## Screening crystals of space group Cm by Young's modulus

Calculations with MACE-MPA-0 in MACE are run on 12 crystals of space group Cm, one after the other, until one has a Young's modulus of 332.43 GPa within 5.00 GPa.

The table below lists the mean nearest-neighbour distance of each candidate from earlier calculations.

| candidate | mean nearest-neighbour distance (Å) |
|---|---|
| Al8In2As5P5 | 2.42 |
| Bi3SbPClO4 | 2.32 |
| Ca5MgSe6 | 2.75 |
| TiNb2MoC2 | 2.14 |
| MgZnSi2O6 | 1.77 |
| La4S5O | 2.68 |
| AlIn5As2P4 | 2.51 |
| NbVN2 | 2.11 |
| AlGa7Sb3As5 | 2.52 |
| In5As4P | 2.64 |
| Sc2Nb2AlGa3Sb4 | 2.80 |
| LaScTa2Se8 | 2.55 |

Among crystals of space group Cm, earlier results link a larger mean nearest-neighbour distance to a lower Young's modulus in most cases. We use this to choose.

1. We start with La4S5O, which gives 57.28 GPa.
2. Too low. Next is NbVN2, whose mean nearest-neighbour distance is smaller at 2.11 Å. The result is 333.05 GPa.

That is within the tolerance, so this crystal is the one sought. The search took two runs.